At which pressure does the density of Al3AsP2 (P3m1) come to 2.849 g/cm³, within 0.007 g/cm³? We determine this with GFN1-xTB in tblite 0.8.0. Only the settings 0, 1, 2 and 4 GPa are open to calculation.

At 0 GPa, the first run yields 2.809 g/cm³.

The value so far is too low. Since pressure raises the density, the next run moves to 1 GPa, which gives 2.849 g/cm³.

The value falls within the tolerance, and the search concludes here.